## Finding the biaxial strain in the (11-20) plane that gives MgZnCdO3 (P3m1) a chosen mean nearest-neighbour distance

This section finds the biaxial strain in the (11-20) plane at which MgZnCdO3 (P3m1) has a mean nearest-neighbour distance of 2.131 Å, within 0.002 Å. The runs use LDA in CP2K. Runs are available only at -2, -1, 0, +1 and +2 %.

The first run, at -2 %, gives 2.106 Å. So far the value is too low. It is known that stretching a crystal usually moves its atoms apart. The search therefore moves to -1 %, which gives 2.130 Å. This is within the tolerance. The search ends here.